Finding the biaxial strain in its plane that gives NaNbCl6 (single layer) the ionisation energy we want

We now use the unnamed code and PBEsol to find out at what biaxial strain in its plane the ionisation energy of NaNbCl6 (single layer) comes to 7.623 eV, allowing a tolerance of 0.007 eV. We are limited to a fixed set of settings here, namely -3, -1.5, 0, +1.5 and +3 %, so no other values can be chosen.

At -3 %, the first run comes out at 7.576 eV.

Our first run sat at one end of the range of settings, and the value it gave was too low. The only way forward is towards the other end, so we try 0 % next and obtain 7.657 eV.

A straight line through the last two runs reaches the target at about -1.3 %. The nearest setting available is -1.5 %, which gives 7.622 eV.

That meets the target: at -1.5 % the value is 7.622 eV.